Which of 15 crystals that contain lead has an elastic constant C13 of 102 GPa, within 3 GPa? To find out, we calculate the elastic constant C13 with PBEsol in VASP, one candidate at a time.

The following table gives, for each candidate, the volume per atom found in earlier calculations.

| candidate | structure | volume per atom (Å³) |
|---|---|---|
| SrPbF4 | R-3m | 16.5 |
| Pb2HN | R-3m | 16.8 |
| Sn4PbSe5 | I4/mmm | 26.7 |
| SnPb3Te3Se | P4/mmm | 31.6 |
| SrPbO2 | P4/mmm | 17.1 |
| PbS | P4_2/mmc | 30.8 |
| MgSnPbSe3 | P3m1 | 25.2 |
| MgPb2Se3 | P-3m1 | 25.7 |
| Si5PbN8 | R-3m | 9.4 |
| PbHCl | P4/nmm | 18.5 |
| Si2PbC3 | P3m1 | 12.7 |
| TiPbSeO2 | P4mm | 17.4 |
| CaPb2SbP | P3m1 | 29.7 |
| CaPbC2O6 | R-3 | 13.3 |
| GePbC2 | P-4m2 | 14.7 |

Our choice was guided by earlier results for crystals that contain lead, which show that those with a larger volume per atom mostly have a lower elastic constant C13. Our first choice is MgPb2Se3, with a calculated elastic constant C13 of 44 GPa. This is too low, so we next take a crystal with a smaller volume per atom: Si5PbN8, whose volume per atom is 9.4 Å³. It gives 101 GPa. With this result the crystal meets the requirement, and the search stops.